Which pressure brings the lattice parameter a of W3MoS8 (Imm2) to 3.1710 Å? We accept anything within 0.0030 Å. To find out, we run r2SCAN+D3(BJ) in VASP. The catch is that runs exist for 0, 2, 4 and 8 GPa and for nothing in between.

The search begins at 4 GPa, which gives 3.1386 Å. Right now we are too low. From physics, pressure usually shortens the lattice parameters. So the next run should use 0 GPa. That run gives 3.1692 Å. That is close enough to the target. The search took two runs.